### Search among crystals that contain arsenic for a target longitudinal speed of sound

A longitudinal speed of sound of 4.50 km/s, within 0.10 km/s, is looked for among 11 crystals that contain arsenic. Candidates are calculated singly with PET-OMAD-S+D3(BJ) in UPET 0.3.1. The candidates are listed with their known mean atomic mass.

| candidate | mean atomic mass (u) |
|---|---|
| Ga5As2P3 (Imm2) | 59 |
| AlGaInAs3 (Cm) | 73 |
| AlGa3SbAs3 (Amm2) | 73 |
| AlBAsN (R3m) | 32 |
| AlGaInSbAs2 (C2) | 81 |
| Al2In3As5 (Imm2) | 77 |
| Al5AsP4 (R3m) | 33 |
| BAs (zinc blende) | 43 |
| GaAs (zinc blende) | 72 |
| Al2Ga3As2P3 (R3m) | 51 |
| TiRhAs (half-Heusler) | 75 |

Previous calculations on crystals that contain arsenic mostly show a lower longitudinal speed of sound for those with a higher mean atomic mass. The search was guided accordingly.

Al5AsP4 is calculated first, and its longitudinal speed of sound comes out as 7.15 km/s. The value lies above the target, and a candidate with a higher mean atomic mass is taken: GaAs (72 u), which gives 4.69 km/s. Following a straight line through the last two results, a mean atomic mass of about 75 u should fit. TiRhAs, with 75 u, is the nearest remaining and gives 5.55 km/s. The result for TiRhAs moved away from the target, against the rule of thumb, so the mean atomic mass is not all that counts. The search is continued. Since the value is too high, a higher mean atomic mass is looked for. AlGaInSbAs2 (81 u) is chosen and gives 4.26 km/s. Fitting a straight line to the last two results gives a mean atomic mass of about 80 u. So Al2In3As5 is next, at 77 u. Its result is 4.44 km/s. With this, the sought crystal is found, and no further candidates were calculated.